Finding the biaxial strain in the (001) plane that gives Mg2CdHgTe4 (Cm) a wanted in-plane stress

For Mg2CdHgTe4 (Cm), the in-plane stress is to be brought to 0.7 GPa, within 0.1 GPa, by choosing the biaxial strain in the (001) plane. Calculations with PBEsol in VASP at different settings settle the question. Here the available settings are -1.5, -0.75, +0.75 and +1.5 %, and results exist for no others.

The search opens with a run at −0.75 %, which gives −0.4 GPa. As the value we have is too low, we use the fact that more stretching needs more tensile stress to decide where to go next. This points to +0.75 %, for which the calculation gives 0.3 GPa. A straight line through the last two runs reaches the target at about +1.61 %. The nearest available setting is +1.5 %, which gives 0.7 GPa. That is close enough to the target, and the search is complete after three runs.